# Screening elemental crystals for a target Young's modulus

Using CHGNet 0.3.0 in the chgnet package, candidates from 11 elemental crystals are calculated one after another until one has a Young's modulus of 129 GPa, within 4 GPa.

The table lists the mean nearest-neighbour distance of every candidate, taken from earlier calculations.

```
candidate  structure  mean nearest-neighbour distance (Å)
Zr               hcp                                 3.21
Al          P6_3/mmc                                 2.84
Ag               fcc                                 2.94
Zr               fcc                                 3.21
Ti            P6/mmm                                 2.72
V                bcc                                 2.59
Ru               fcc                                 2.70
Hf               fcc                                 3.16
C            diamond                                 1.55
Ti               hcp                                 2.89
Zr            P6/mmm                                 2.99
```

Among elemental crystals, a larger mean nearest-neighbour distance has mostly gone with a lower Young's modulus in earlier results, and the choice follows this. The search starts with Al, which gives 31 GPa. That is too low, so a crystal with a smaller mean nearest-neighbour distance is next: V, at 2.59 Å. It gives 129 GPa. This crystal is the one looked for, found after two runs.